The task is to pick out, from 12 crystals that contain samarium, a crystal whose density of states near the Fermi level is 1.39 states/eV per atom within 0.10 states/eV per atom. Each candidate is calculated in turn with PBEsol, using VASP 6.6.1. The table below lists the mean nearest-neighbour distance for each candidate, taken from earlier calculations.

| candidate | mean nearest-neighbour distance (Å) |
|---|---|
| LaSmCu2Rh2 (Imm2) | 2.693 |
| SmInRh2Bi (I4mm) | 2.765 |
| Sm2O3 (P-3m1) | 2.319 |
| CeSm (P4/mmm) | 3.331 |
| SmClO (P4/nmm) | 2.540 |
| SmCo2Ge2 (I4/mmm) | 2.467 |
| SmB5C (P4mm) | 1.792 |
| SmMn2Si2 (I4/mmm) | 2.480 |
| LaSm (R-3m) | 3.608 |
| RbSmS2 (R-3m) | 2.924 |
| LiSmO2 (P6_3/mmc) | 1.919 |
| SmCd (CsCl type) | 3.302 |

Earlier results for crystals that contain samarium show that those with a larger mean nearest-neighbour distance mostly have a higher density of states near the Fermi level, so I used that to guide the choice.

Starting with SmClO, the result was 2.38 states/eV per atom. That is too high, so the next candidate has a smaller mean nearest-neighbour distance: LiSmO2, with 1.919 Å. It gave 1.41 states/eV per atom. That matches the target of 1.39 states/eV per atom within the tolerance, so this is the crystal I was looking for. It took two runs to find it.